We look for a volume per atom of 9.048 Å³, within 0.800 Å³, among 14 crystals of space group R3m, calculating one candidate at a time with GFN1-xTB in tblite 0.8.0.

For guidance we use the mean atomic mass, which is known for all candidates:

```
candidate,mean atomic mass (u)
Ga7SbAs5P,72.53
In4SbAs2P,95.23
GaIn4P5,68.39
Al3GaInAs5,64.01
Ge9Sn,77.24
SiC3,16.03
Al5As4P,46.56
VGa3O7,33.83
GeSn,95.67
Ga3In4As2P5,69.51
Ga3In2P5,59.37
B5SbAs2P2,38.76
TiN,30.94
In5SbP4,81.98
```

Among crystals of space group R3m, a higher mean atomic mass mostly goes with a larger volume per atom, according to earlier results. This helps us choose.

1. First comes Ga3In4As2P5: 24.577 Å³.
2. Too high. We pick a crystal with a lower mean atomic mass, SiC3 (16.03 u), and get 8.300 Å³.

So this is the crystal we wanted, found after two runs.